The question for this part of the work was which of 11 crystals of space group I4_1/amd reaches an effective electron mass of 0.55 mₑ, within 0.07 mₑ. We answered it with PBEsol calculations in VASP 6.6.1, one candidate after another.

Earlier calculations have already given the minimum direct gap for every candidate, and these values are collected in the following table.

```
candidate  minimum direct gap (eV)
GeO2                          2.90
TaGaO4                        3.69
ZnCr2O4                       1.22
BiVO4                         2.50
PaYO4                         3.18
LuInN2                        1.15
NaAlS2                        2.46
SnSiO4                        2.24
NaReO4                        3.95
HfZnN2                        1.69
LuTaO4                        4.23
```

Among crystals of space group I4_1/amd, a larger minimum direct gap has generally gone together with a larger effective electron mass in earlier results, so the search was steered accordingly. Our starting point was TaGaO4, for which the calculation gave 1.47 mₑ. That was higher than wanted, so the search continued with BiVO4, which has a smaller minimum direct gap at 2.50 eV. Its result was 1.23 mₑ. Since the value lay above the target, the next candidate was HfZnN2, which has a smaller minimum direct gap of 1.69 eV, and its calculation returned 0.38 mₑ. Since the value lay below the target, the next candidate was SnSiO4, which has a larger minimum direct gap of 2.24 eV, and its calculation returned 0.27 mₑ. Against our expectation, SnSiO4 took us further from the target, which shows that the minimum direct gap is not the only factor involved. The search went on nonetheless. With the value below the target, we moved to NaAlS2, whose minimum direct gap of 2.46 eV is larger, and found 0.55 mₑ. The search therefore stopped with this crystal as the one being looked for.